We ask at which biaxial strain in the (001) plane the band gap of Y2C3N6 (C2/m) reaches 2.827 eV, within 0.009 eV. We answer this with r2SCAN calculations in the unnamed plane-wave code. Calculations are available only at -2.4, -1.2, 0, +1.2 and +2.4 %.

Our first run uses -2.4 % and returns 2.674 eV. The first run used a setting at one end of the range and gave a value that is too low. Only settings on one side remain. The next run therefore uses -1.2 %, which gives 2.730 eV. Fitting a straight line to the last two points gives roughly +0.9 %. The nearest setting we can use is +1.2 %. It returns 2.824 eV. This agrees with the target within the tolerance, and the search ends.